# Choosing the biaxial strain in the (001) plane that gives In2CdO4 (Imma) a target density

The density of In2CdO4 (Imma) is to be brought to 6.932 g/cm³, within 0.005 g/cm³, by choosing the biaxial strain in the (001) plane. Calculations use PBEsol in VASP 6.6.1. Only the settings -0.75, 0, +0.75 and +1.5 % are available for calculation.

The first run, at 0 %, gives 6.964 g/cm³.

The search has so far given a value that is too high. We used the fact that stretching a crystal usually lowers its density to choose the next setting. That setting is +1.5 %. The result is 6.904 g/cm³.

A straight line through the last two runs reaches the target at about +0.80 %. The nearest available setting is +0.75 %, which gives 6.932 g/cm³.

The deviation from 6.932 g/cm³ is within the tolerance. In total, the search took three runs.